## A search among crystals that contain sulfur for a given minimum direct gap

This search looks among 9 crystals that contain sulfur for one with a minimum direct gap of 1.517 eV, within 0.030 eV. Candidates are calculated one by one with LDA (VWN) in FLEUR. All structures come from an earlier relaxation with rev-vdW-DF2. The candidates and their known mean atomic masses are listed below.

\begin{tabular}{lrr}
\hline
candidate & structure & mean atomic mass (u) \\
\hline
WMoS4 & P-3m1 & 68.01 \\
Pb2SeS & R-3m & 131.36 \\
Sn3Se5S & P3m1 & 87.01 \\
Ge7SnSe6S2 & Pm & 72.82 \\
HfSeS & P3m1 & 96.51 \\
MoS2 & P6\_3/mmc & 53.36 \\
ZnPbS2 & R3m & 84.17 \\
Pb2SeS & Amm2 & 131.36 \\
WMo3Se7S & P3m1 & 88.05 \\
\hline
\end{tabular}

Among crystals that contain sulfur, a higher mean atomic mass mostly goes with a smaller minimum direct gap. This follows from earlier results and guides the search.

1. First, Ge7SnSe6S2 is calculated. The result is 0.800 eV.
2. Since the value is too low, we move to a lower mean atomic mass. The candidate is MoS2 (53.36 u), which gives 1.661 eV.
3. The result is above the target. The next choice is WMoS4, with a higher mean atomic mass of 68.01 u. It gives 1.490 eV.

This matches the target of 1.517 eV. The search stops with this crystal.